Finding the pressure at which NbMoN2 (P-6m2) reaches a target lattice parameter a

We determine at what pressure the lattice parameter a of NbMoN2 (P-6m2) comes to 2.9391 Å within a tolerance of 0.0010 Å. The calculations are carried out with MACE-MPA-0 in MACE. Within the present set of calculations, the setting can take only the values 0, 2.5, 5, 7.5 and 10 GPa, and values in between are not accessible.

Starting at 0 GPa, we obtain 2.9532 Å.

As the current result is too high and pressure usually shortens the lattice parameters, the search continues on the side this indicates, with 5 GPa. That run gives 2.9390 Å.

With 2.9390 Å at 5 GPa, the target of 2.9391 Å is met, and the search ends after two runs.